This search looked for a crystal among 10 crystals of space group R-3m whose maximum zone-centre phonon frequency without LO shift was 352.9 cm⁻¹ to within 20.0 cm⁻¹. Each candidate was calculated separately with PET-MAD-S 1.6+D3(BJ) in UPET.

Each candidate is listed below with its mean atomic mass, which was known before the search.

```
candidate   mean atomic mass (u)
Sc3Al4InN8                    29
Sb2S3                         68
NaCoO2                        28
Li5Br2Cl3                     30
B4PN3                         15
K4ZnAs2                       53
Zr3Si3N8                      34
InAlN2                        42
CaPbF4                        54
LuTlO2                       103
```

The choice was guided by earlier results for crystals of space group R-3m: in most of them, a higher mean atomic mass came with a lower maximum zone-centre phonon frequency without LO shift.

Starting with Zr3Si3N8, the result was 911.2 cm⁻¹.

The value was too high. The search moved to a higher mean atomic mass with Sb2S3 (68 u), which gave 293.0 cm⁻¹.

To bring the value up toward the target, CaPbF4 was taken next for its lower mean atomic mass of 54 u. The result was 327.7 cm⁻¹.

A straight line through the last two results gave about 44 u for the mean atomic mass at the target. The candidate left closest to this was InAlN2, at 42 u, and it gave 663.9 cm⁻¹.

A straight line through the last two results put the target at a mean atomic mass of about 53 u. Of the remaining candidates, K4ZnAs2 came nearest, with 53 u, and it gave 339.4 cm⁻¹.

This crystal was accepted as the one sought, which ended the search.